**Screening of crystals of space group P-42m for a target estimated Vickers hardness**

Among 10 crystals of space group P-42m, the aim was to find one with an estimated Vickers hardness of 5.79 GPa, within 0.90 GPa. Each candidate was calculated separately with PBEsol in VASP.

Before the search, the formation energy of each candidate was collected from earlier calculations:

| candidate | formation energy (eV/atom) |
|---|---|
| B4AsPN2 | −0.1792 |
| In4SbAsP2 | −0.1329 |
| AlGaB2N4 | −0.8955 |
| In4SbAs2P | −0.1407 |
| Al2GaInN4 | −0.8618 |
| AlGaIn2N4 | −0.4889 |
| AlGaIn2Sb4 | −0.0810 |
| Ga4AsPN2 | −0.2077 |
| Al2GaBAs4 | −0.1760 |
| In4AsPN2 | 0.0635 |

For crystals of space group P-42m, earlier results had shown that a higher formation energy mostly went with a lower estimated Vickers hardness. The next candidate was chosen with this in mind.

1. First, In4SbAs2P was calculated, giving an estimated Vickers hardness of 3.75 GPa.
2. This was too low, so a crystal with a lower formation energy was chosen next: B4AsPN2, whose formation energy was −0.1792 eV/atom. It gave 29.33 GPa.
3. The value was too high. The next candidate therefore had a higher formation energy: Al2GaBAs4, with −0.1760 eV/atom, which gave 7.49 GPa.

In total, three runs were made. Judging from the results and the rule used for the search, the formation energy of the wanted crystal was expected to lie between −0.1760 eV/atom and −0.1407 eV/atom. None of the remaining candidates had a formation energy in this range, so the search ended there. The closest value had been 7.49 GPa, obtained for Al2GaBAs4.